The biaxial strain in the (100) plane is sought at which Co2CuGe2 (Pmma) has a mean nearest-neighbour distance of 2.426 Å, to within 0.002 Å. The mean nearest-neighbour distance is calculated with PBE using the unnamed plane-wave code. Runs can be performed at -1.6, -0.8, 0, +0.8 and +1.6 %, and at no other setting.

Starting at 0 %, the calculation returns 2.415 Å.

It is known that stretching a crystal usually moves its atoms apart. As the value was too low, the search moved to +1.6 %, and the result was 2.434 Å.

A straight line through the last two runs reaches the target at about +0.93 %. The nearest available setting is +0.8 %, which gives 2.425 Å.

This lies within the tolerance of the target value, and the search ends here.